Question: which of 15 crystals that contain silicon has a minimum direct gap of 3.2 eV, within 0.1 eV? The minimum direct gap is calculated for one candidate at a time with AM05 in SIESTA 5.4.2. All structures had been relaxed with PBEsol prior to the calculations.

Each candidate's mean atomic mass is already available:

\begin{tabular}{lrr}
\hline
candidate & structure & mean atomic mass (u) \\
\hline
Zr3Si3N8 & R3 & 33.6 \\
Mg2HfSiO6 & Cc & 35.1 \\
SiC & R3m & 20.0 \\
CdSiCS & P3m1 & 46.1 \\
ZrHf2SiO8 & Amm2 & 50.4 \\
TiSiO4 & P2 & 23.3 \\
Si2GeN4 & P2\_1/m & 26.4 \\
ZrHf2SiO8 & Pmm2 & 50.4 \\
TiSiC2 & P3m1 & 25.0 \\
Si3Ge3N8 & P-6 & 29.6 \\
SiSnSe4 & C2 & 77.1 \\
SiSn & R3m & 73.4 \\
Si3Ge5 & Pm & 55.9 \\
HfSi2GeO8 & Imm2 & 36.3 \\
SiGe & R3m & 50.4 \\
\hline
\end{tabular}

Among crystals that contain silicon, those with a higher mean atomic mass have mostly had a smaller minimum direct gap in earlier results. The choice follows this trend.

1. First candidate: HfSi2GeO8, with a minimum direct gap of 2.5 eV.
2. Being below the target, this result points to a crystal with a lower mean atomic mass. Si3Ge3N8, whose mean atomic mass is 29.6 u, gives 3.2 eV.

That matches the target within tolerance. The search ends with this crystal.